**Searching among crystals that contain aluminium for a given mean nearest-neighbour distance**

Which of 14 crystals that contain aluminium has a mean nearest-neighbour distance of 2.50 Å, within 0.03 Å? The mean nearest-neighbour distance is calculated with PBE in VASP 6.6.1, one candidate at a time.

The candidates and their known mean atomic masses are listed here.

| candidate | structure | mean atomic mass (u) |
|---|---|---|
| AlBSb2 | R3m | 70.3 |
| Al2In2BiSbAs2 | Pmm2 | 95.5 |
| Al2GaAs2P | P3m1 | 50.8 |
| ScAlN2 | R3m | 25.0 |
| Sc2Al3Fe | R-3m | 37.8 |
| BaNaAl8 | Cmmm | 37.6 |
| AlIn3As2P2 | Fmm2 | 72.9 |
| AlCo2Ir | P4/mmm | 84.3 |
| AlIn3AsN3 | Pmmm | 61.0 |
| AlB2N3 | I-4m2 | 15.1 |
| Sc4AlInSb6 | Cm | 87.7 |
| Li3AlNi3O8 | R-3m | 23.5 |
| BaZrAl4Au4 | P4mm | 112.4 |
| Al3GaIn2P2N4 | P1 | 41.5 |

Previous results for crystals that contain aluminium relate the two properties. Those with a higher mean atomic mass mostly have a larger mean nearest-neighbour distance, and this directs the choice.

1. The first candidate is AlB2N3. Its mean nearest-neighbour distance comes out as 1.65 Å.
2. To raise the value, a candidate with a higher mean atomic mass is taken: Sc4AlInSb6, at 87.7 u. The result is 2.81 Å.
3. A straight line through the last two results puts the target at a mean atomic mass of about 68.3 u. Of the remaining candidates, AlBSb2 is nearest, with 70.3 u. It gives 2.41 Å.
4. A linear estimate places the target at a mean atomic mass of about 74.2 u. Among those not yet calculated, AlIn3As2P2 comes closest with 72.9 u. It yields 2.50 Å.

This is the crystal sought. The search ends after four runs.